**The thickness of a film with (010) faces at which OsP2 (Pnnm) reaches a given ionisation energy**

The question here is what thickness of a film with (010) faces brings the ionisation energy of OsP2 (Pnnm) to 5.134 eV, within 0.020 eV. Runs with PBEsol in VASP 6.6.1 are used to find it. Within this data set, results can only be looked up at 5.9, 8.8, 11.8 and 14.7 Å.

Starting at 14.7 Å, the calculation gives 5.438 eV. The search started at one end of the available settings. That first value is too high, so the remaining candidates all lie on one side, and 11.8 Å comes next. Its result is 5.390 eV.

The direction was right, but the step was too short. The next run, at 8.8 Å, gives 5.231 eV. That moved toward the target without reaching it. Going further, to 5.9 Å, gives 5.122 eV. That lies close enough to the target of 5.134 eV, so no further runs are needed.